Search over biaxial strain in its plane for a set film height of Bi5SbTe9 (single layer)

The question is which biaxial strain in its plane brings the film height of Bi5SbTe9 (single layer) to 7.51 Å, within 0.01 Å. Calculations with MACE-MPA-0 in MACE answer it. The available settings are -1, -0.5, 0, +0.5 and +1 %. No others can be run.

At -0.5 %, the first result is 7.60 Å. Too high. A probe at -1 % is needed to find the direction. It yields 7.64 Å.

Fitting a straight line to the last two points puts the target at about +0.62 %. The run at +0.5 %, the nearest option, gives 7.51 Å. The result lies within the tolerance. No further runs are needed.